To find which of 11 crystals of space group P3m1 that contain selenium reaches a Debye temperature of 213.57 K (within 5.00 K), I ran r2SCAN in the unnamed code on one candidate after another. For each candidate, the mean nearest-neighbour distance is known from earlier calculations and is shown below.

```
candidate,mean nearest-neighbour distance (Å)
Mg3TeSeS,2.5660
Cd4SeS3,2.5579
ZnBeTeSe,2.3464
ZnCdHgSe3,2.5576
CdHgTeSe,2.7196
Zn3Te2Se,2.5482
Hg4SeS3,2.5796
Zn3CdTe3Se,2.6263
Zn3TeSeS,2.4412
MgCd3Se2S2,2.5497
MgCdHgSe3,2.6205
```

Earlier results for crystals of space group P3m1 that contain selenium suggest that the Debye temperature is mostly lower when the mean nearest-neighbour distance is larger. That guided my choice.

I started with Mg3TeSeS, which gives 254.02 K.

With the value too high, the next candidate is Zn3CdTe3Se, with a larger mean nearest-neighbour distance (2.6263 Å). It yields 211.87 K.

That matches 213.57 K, so this is the crystal I was after, found in two runs.